## Selecting from crystals with the wurtzite structure by band gap

The question is which of 8 crystals with the wurtzite structure reaches a band gap of 2.46 eV, with a tolerance of 0.07 eV. HSE06 calculations in VASP test one candidate at a time. Before these calculations, all structures had been relaxed with LDA. Known for all candidates is the mean atomic mass, listed here:

```
candidate  mean atomic mass (u)
SiC                        20.0
ZnSe                       72.2
InP                        72.9
AlSb                       74.4
AlP                        29.0
GaN                        41.9
AlN                        20.5
AlAs                       51.0
```

The choice rests on earlier results for crystals with the wurtzite structure, in which a higher mean atomic mass mostly comes with a smaller band gap.

The first calculation, for AlP, gives 2.67 eV. That lies above the target. Choosing a higher mean atomic mass leads to GaN, at 41.9 u, which gives 3.43 eV. With GaN, the result moves away from the target despite its mean atomic mass. The rule of thumb is only a guide, and the search continues. Since the value is too high, AlAs follows, with its higher mean atomic mass of 51.0 u. The result is 2.43 eV. Its result matches the target of 2.46 eV within the tolerance, and the search stops after three runs.